### A search among films that contain germanium for a wanted ionisation energy

Among 16 films that contain germanium, which one has an ionisation energy of 5.0 eV, within 0.1 eV? To answer this, we calculate the ionisation energy with PBE in GPAW 26.7.0, one candidate after another. We begin with known results. Earlier calculations provide the mean nearest-neighbour distance of each candidate, as listed below.

```
candidate         crystal structure                               film  mean nearest-neighbour distance (Å)
Mg2Ge(111)             antifluorite                              7.4 Å                                2.738
GeSnS2(010)                      Cm                              4.0 Å                                2.500
SiGe2C(11-20)                  P3m1                              7.2 Å                                2.073
GeTe(11-20)                     R3m                              8.5 Å                                2.808
SiGeO4(001)                  P2_1/c                              9.4 Å                                1.746
Si2Ge2SnC(010)                   Cm                              7.4 Å                                2.102
Ge4SnTe4S(010)                   Cm                              4.2 Å                                2.706
ZnGeP2(110)                   I-42d                              7.8 Å                                2.325
Sc2GeTe2Se2(100)               Imm2                              8.6 Å                                2.678
Si2Ge3Pb(11-20)                P3m1                              8.3 Å                                2.478
Ge4Cl(0001)                       –  13 Å, H-capped, Cl at the surface                                2.366
GeSnO4(001)                    P2/c                             10.1 Å                                1.909
Ge5C(100)                      Imm2                              3.8 Å                                2.093
Li4SiGeS6(010)                   Cm                             11.8 Å                                2.245
Si2GeN4(001)                 P2_1/m                             13.6 Å                                1.743
GeSnN2(010)                    Ima2                              3.9 Å                                1.893
```

For films that contain germanium, earlier results indicate that the mean nearest-neighbour distance and the ionisation energy tend to move in opposite directions. This informs which candidate to try.

The starting candidate is Mg2Ge(111). The value obtained is 3.4 eV.

The value is too low. A smaller mean nearest-neighbour distance is called for, so Si2Ge2SnC(010) comes next (2.102 Å). The result is 4.6 eV.

A linear estimate from the last two results points to a mean nearest-neighbour distance near 1.890 Å. The closest candidate left is GeSnN2(010), with 1.893 Å. Its value is 5.0 eV.

With this result the target is met. The search ends here.